### Search over pressure for a chosen mean nearest-neighbour distance of Li2Se (antifluorite)

vdW-DF-cx calculations in VASP are used to find the pressure at which Li2Se (antifluorite) has a mean nearest-neighbour distance of 2.497 Å, to within 0.007 Å. Runs are limited to 0, 2, 4, 6 and 8 GPa.

At 0 GPa the calculation gives 2.608 Å. The last result is too high, and pressure usually brings the atoms closer together. The next run therefore uses 2 GPa and gives 2.563 Å. A straight line through the last two runs reaches the target at about 4.9 GPa. Nearest available setting: 4 GPa, giving 2.525 Å. Drawing a straight line through the last two results gives about 5.5 GPa. 6 GPa is the nearest setting and yields 2.493 Å. That lies close enough to the target of 2.497 Å, and the search stops here after four runs.